For CsPbBr3 (cubic perovskite), the share of Pb replaced by Sn was varied to bring the band gap to 0.96 eV, within 0.06 eV. Each run was a PBEsol calculation in VASP. Calculations could be done only for the settings 0, 33.3, 66.7 and 100 %, and no values between or beyond these were available.

At 100 %, the first calculation gave 0.20 eV. With the first result too low at the outermost setting, only one direction was left to search. I then ran 66.7 %, and it gave 0.58 eV. A straight line through the last two runs reached the target at about 33 %. The nearest available setting was 33.3 %, which gave 0.98 eV. The result was within the tolerance, and the search ended here after three runs.